# Biaxial strain in the (0001) plane as a control on the mean nearest-neighbour distance of GeSnSeS3 (P3m1)

The aim here is to find the biaxial strain in the (0001) plane at which GeSnSeS3 (P3m1) attains a mean nearest-neighbour distance of 2.468 Å, to within 0.002 Å. The mean nearest-neighbour distance is computed with LDA in VASP 6.6.1. No settings other than -4.5, -3, -1.5 and 0 % were considered in the runs.

Starting at 0 %, the result is 2.513 Å. The current value is too high, and the physics offers a clear guide here: stretching a crystal usually moves its atoms apart. Following this, the search turns to -1.5 %, where the value is 2.497 Å. From a linear estimate based on the last two runs, the target should lie near -4.2 %. A run at the nearest available setting, -4.5 %, gives 2.469 Å. This meets the target of 2.468 Å within the tolerance, which concludes the search after three runs.